This section looks for the biaxial strain in the (100) plane that gives AlGaIn2S6 (P1) a density of 3.430 g/cm³, within 0.009 g/cm³. All runs use SevenNet-l3i5 in SevenNet 0.13.0. Calculations are available only at -1.5, 0, +1.5 and +3 %.

At 0 %, the first run gives 3.369 g/cm³.
A result that is too low calls for a change of setting. The change is chosen because stretching a crystal usually lowers its density. -1.5 % is taken next. It yields 3.430 g/cm³.
This value is close enough to the target. The search is complete.